Which of 8 crystals of space group I4/mmm has a maximum zone-centre phonon frequency without LO shift of 155 cm⁻¹, within 10 cm⁻¹? I calculated the maximum zone-centre phonon frequency without LO shift for one candidate at a time, using optB88-vdW in CP2K.

The mean atomic mass of each candidate is already known and is listed below.

```
candidate	mean atomic mass (u)
Sr2TiO4	41.01
Sr2MoO4	47.88
Sr2ZrO4	47.21
Sr2HfO4	59.68
Hf2Au	184.65
AlTc2	73.66
LuNi2Si2	69.71
MoSi2	50.71
```

For crystals of space group I4/mmm, earlier results show a lower maximum zone-centre phonon frequency without LO shift mostly in those with a higher mean atomic mass. The search follows this.

The search begins with Sr2MoO4, whose maximum zone-centre phonon frequency without LO shift is 650 cm⁻¹. Above the target. Hf2Au has a higher mean atomic mass, 184.65 u, and gives 160 cm⁻¹. That meets the target of 155 cm⁻¹, and the search stops after two runs.